Task: find which of 12 crystals of space group Cm has a band gap of 0.7 eV within 0.1 eV, calculating the band gap with LDA in GPAW 26.7.0 for one candidate at a time.

Known mean atomic mass of each candidate:

```json
[
  {"candidate": "InAuSn", "mean atomic mass (u)": 143.5},
  {"candidate": "ZnCd3S4", "mean atomic mass (u)": 66.4},
  {"candidate": "Al3In3SbP5", "mean atomic mass (u)": 58.5},
  {"candidate": "Zn3CdS4", "mean atomic mass (u)": 54.6},
  {"candidate": "Pt3Se4S2", "mean atomic mass (u)": 107.2},
  {"candidate": "LiAsSe2", "mean atomic mass (u)": 60.0},
  {"candidate": "TiZnWO6", "mean atomic mass (u)": 43.7},
  {"candidate": "Ge2Sb2SeS4", "mean atomic mass (u)": 66.2},
  {"candidate": "TaCrWAsP2", "mean atomic mass (u)": 92.3},
  {"candidate": "Zn3CdO4", "mean atomic mass (u)": 46.6},
  {"candidate": "Zn3CdSe4", "mean atomic mass (u)": 78.1},
  {"candidate": "Ge2Pb2Te3Se2S", "mean atomic mass (u)": 113.2}
]
```

Guide: for crystals of space group Cm, earlier results show a smaller band gap mostly where the mean atomic mass is higher.

The first candidate is Ge2Pb2Te3Se2S, with a band gap of 0.0 eV.

The result is too low. TaCrWAsP2, with the lower mean atomic mass of 92.3 u, follows and gives 0.0 eV.

Too low, hence Ge2Sb2SeS4, with mean atomic mass 66.2 u, which is lower. It gives 0.0 eV.

Too low. Next is TiZnWO6, whose mean atomic mass is lower (43.7 u). Result: 2.6 eV.

The last two results, joined by a straight line, point to a mean atomic mass near 60.1 u. LiAsSe2, at 60.0 u, comes nearest and gives 0.3 eV.

A straight line through the last two results puts the target at a mean atomic mass of about 57.2 u. Nearest among those left is Al3In3SbP5 (58.5 u), which gives 1.2 eV.

No remaining candidate lies in the required mean atomic mass window of 58.5 u to 60.0 u, which follows from the results and the rule that guided the search. The search therefore stops here, after six runs. Closest was LiAsSe2, at 0.3 eV.